**Selecting from crystals of space group F-43m by longitudinal speed of sound**

The longitudinal speed of sound is to be 6.95 km/s, within 0.20 km/s, for one of 11 crystals of space group F-43m. Candidates are calculated singly with AM05, using SIESTA. We begin with the mean nearest-neighbour distance of each candidate, known from earlier calculations.

```
candidate  mean nearest-neighbour distance (Å)
SiCO4                                     1.41
CsLiCrO4                                  1.93
TiSiO4                                    1.66
CsLiMoO4                                  2.03
MgZnIn4O8                                 2.09
Al5AuS8                                   2.35
LiAl5S8                                   2.33
CsLiWO4                                   2.04
ReTeS                                     2.49
SnSiO4                                    1.68
SiGeO4                                    1.64
```

For crystals of space group F-43m, earlier results show the longitudinal speed of sound is mostly lower where the mean nearest-neighbour distance is larger. That points the way.

Candidate 1 is CsLiCrO4, with a longitudinal speed of sound of 3.77 km/s. Too low, so SiGeO4 is tried next, with its smaller mean nearest-neighbour distance of 1.64 Å. Result: 8.54 km/s. A linear estimate from the last two results gives a mean nearest-neighbour distance of roughly 1.74 Å. The closest remaining candidate is SnSiO4, at 1.68 Å, which gives 7.01 km/s. That is close enough to the target, so this crystal is the answer.